To find the pressure at which Zn4SeS3 (P-43m) has a band gap of 2.122 eV (within 0.020 eV), calculations were run with WC using FLEUR MaX-R8.1. The crystal structures had been relaxed with PBEsol before these calculations were made. The settings covered by the runs are 0, 5, 10 and 15 GPa. No other settings can be checked with this data.

The first setting tried is 15 GPa, and the result is 2.168 eV. The first run used a setting at one end of the available range, and its value came out too high. Only settings on one side of it remain, so the next run uses 10 GPa. It gives 2.119 eV. The result is within the tolerance, so the search stops here.